Using UPET 0.3.1 with PET-OMat-S, a series of runs is made to locate the biaxial strain in the (001) plane at which the volume per atom of Al5Cu3Pt2 (P4/mmm) matches 13.90 Å³ to within 0.02 Å³. The set of permitted settings is limited to -1.5, -0.75, 0, +0.75 and +1.5 %, and any run must use one of these.

The first run, at 0 %, gives 13.97 Å³.

It is known that stretching a crystal usually gives it more volume. With the present value too high, the search therefore moves to -0.75 %, which returns 13.90 Å³.

With this the target of 13.90 Å³ is met to within tolerance, and no further runs are needed.